Here 12 films with (11-20) faces are searched for an electron affinity of 4.56 eV, within 0.06 eV. HSE03 runs in VASP 6.6.1 take them one after another. The crystal structures were relaxed beforehand with r2SCAN.

Earlier calculations give the band gap of each candidate:

```
candidate,crystal structure,film,band gap (eV)
AlGaIn3P5(11-20),R3m,6.1 Å,1.12
ZnHgTeSe(11-20),P3m1,12.9 Å,1.26
Cd2PCl(11-20),P3m1,4.3 Å,2.49
Al3GaInP5(11-20),R3m,5.9 Å,1.04
AlGaPN(11-20),P3m1,7.0 Å,1.88
Ge4SnTe4Se(11-20),R3m,4.2 Å,1.16
ScGaN2(11-20),P3m1,6.7 Å,2.74
GeC5(11-20),P3m1,8.3 Å,0.98
SnPb4TeS4(11-20),R3m,4.2 Å,1.75
Ga5Sb2As2P(11-20),R3m,6.2 Å,0.63
CdHgSeS(11-20),R3m,8.5 Å,1.69
MgZnO2(11-20),R3m,4.8 Å,3.31
```

Earlier results for films with (11-20) faces show that a larger band gap mostly goes with a smaller electron affinity. This guides the choice. A first run on ZnHgTeSe(11-20) returns an electron affinity of 4.43 eV. The last result is below the target, so the search moves to a smaller band gap. AlGaIn3P5(11-20), with 1.12 eV, gives 4.58 eV. With this result, the crystal sought is identified.